## Band gap of SiC (zinc blende) as a function of thickness of a hydrogen-capped film with (110) faces

The question is which thickness of a hydrogen-capped film with (110) faces brings the band gap of SiC (zinc blende) to 3.611 eV, with a tolerance of 0.030 eV. It is answered with PBE0@PBE calculations in GPAW 26.7.0. Before the present calculations, each structure was relaxed with PBE. Only the following settings can be computed: 4.7, 6.2, 7.8 and 9.3 Å.

The search begins at 7.8 Å, which gives 3.690 eV. A second run at 4.7 Å is needed to establish the direction, since the first value is too high. It gives 4.405 eV. The last step went the wrong way, so the next run is at 9.3 Å, on the other side. It gives 3.614 eV. This is within the tolerance, and the search ends here.